### Finding, among crystals of space group Pmm2 that contain oxygen, a crystal that meets a required volume per atom

This section follows a search among 11 crystals of space group Pmm2 that contain oxygen for a volume per atom of 13.197 Å³, within 0.200 Å³, in which the candidates are calculated one at a time with SevenNet-l3i5 in SevenNet. The mean atomic mass is already known for every candidate and is listed in the table below.

| candidate | mean atomic mass (u) |
|---|---|
| SrHf2PbO6 | 74.8 |
| CaHf2PbO6 | 70.0 |
| Zr2HfSiO8 | 43.1 |
| BaHf2PbO6 | 79.8 |
| BaSr3Sn4O12 | 53.4 |
| TiPbSeO2 | 73.2 |
| Ba3SrSn4O12 | 58.3 |
| BaCaHf2O6 | 63.0 |
| ZrHfGe2O6 | 51.1 |
| Sr2LaTaO6 | 59.1 |
| W3TeO12 | 54.4 |

Previous calculations on crystals of space group Pmm2 that contain oxygen indicate that the volume per atom is mostly larger where the mean atomic mass is higher. This relation, limited to crystals of space group Pmm2 that contain oxygen, is used to choose the next candidate.

For the first candidate, Sr2LaTaO6, the volume per atom is found to be 17.858 Å³. Being too high, this points towards a lower mean atomic mass. The candidate ZrHfGe2O6, with a mean atomic mass of 51.1 u, gives 14.354 Å³. As the last result is too high, we move to Zr2HfSiO8, whose mean atomic mass is lower at 43.1 u, and obtain 10.949 Å³. The search ends after three runs without a crystal that meets the requirement. Both the values obtained and the guiding rule indicate that a mean atomic mass between 43.1 u and 51.1 u would be needed, yet no untried candidate has a mean atomic mass in that range. Of the crystals examined, ZrHfGe2O6 came nearest, with 14.354 Å³.